To locate the biaxial strain in the (001) plane giving a Fermi velocity of 2.05 ×10⁵ m/s (within 0.01 ×10⁵ m/s) for TiNi (P4/nmm), a series of r2SCAN calculations was run in VASP. The geometries used here were taken from earlier relaxations with PBEsol. The grid of settings comprised 0, +1, +2 and +3 % only.

A first calculation was made at 0 % and gave 2.13 ×10⁵ m/s.

The starting run was made at the end of the available range, and its value was too high. Only settings on one side were left, and +1 % was tried next. It gave 2.11 ×10⁵ m/s.

The last step had moved in the right direction but not far enough, so the next run was made further on, at +3 %. It gave 1.99 ×10⁵ m/s.

From the last two points, a linear estimate put the target at roughly +2.0 %. The closest setting, +2 %, was used next and gave 2.05 ×10⁵ m/s.

This was within the tolerance, and the search ended.